At which biaxial strain in the (001) plane does the minimum direct gap of SiO2 (rutile) reach 4.78 eV, within 0.03 eV? This is answered by calculations with PBE in the unnamed plane-wave code. The setting can take only the values -2, -1, 0, +1 and +2 %, and each run uses one of these.

The search starts at +1 %. The result there is 4.90 eV. This is too high. One run does not show which direction to take, so a second run is made at +2 %, giving 4.77 eV. This agrees with the target of 4.78 eV to within the tolerance, which ends the search after two runs. Linear interpolation between the runs places the exact value 4.78 eV at roughly +1.92 %.